Which of 12 crystals of three elements has a mean nearest-neighbour distance of 1.9303 Å, within 0.0300 Å? The candidates are calculated one by one with PET-OMat-S+D3(BJ) in UPET.

The mean atomic mass of each candidate is already known and is listed below.

| candidate | mean atomic mass (u) |
|---|---|
| AlIn5N6 (P31m) | 57 |
| TiGeTe6 (C2/m) | 111 |
| K2NiCl4 (P4/mmm) | 40 |
| Ca2SiO4 (I4/mmm) | 25 |
| Ga3In2As5 (R3m) | 81 |
| LaSF (P4/nmm) | 63 |
| TaVSe5 (Pm) | 90 |
| HfTiS4 (C2/c) | 59 |
| Zr3TiSe8 (Pmm2) | 79 |
| Bi4Te3S3 (R3m) | 131 |
| Ca3MnO4 (C2/m) | 30 |
| HfSnS4 (P3m1) | 71 |

Within crystals of three elements, earlier results show a larger mean nearest-neighbour distance mostly accompanying a higher mean atomic mass, which guides the selection.

1. The first candidate is AlIn5N6, whose mean nearest-neighbour distance comes out as 2.0490 Å.
2. The result lies above the target. Moving to a lower mean atomic mass, the next candidate is K2NiCl4, at 40 u, and it gives 2.4832 Å.
3. For K2NiCl4, the result deviates further from the target, which the rule of thumb does not predict. Factors other than the mean atomic mass evidently contribute, and the search continues. As the value exceeds the target, the next candidate is chosen with a lower mean atomic mass. This is Ca2SiO4 (25 u), which yields 1.9415 Å.

This identifies the crystal sought, after three runs.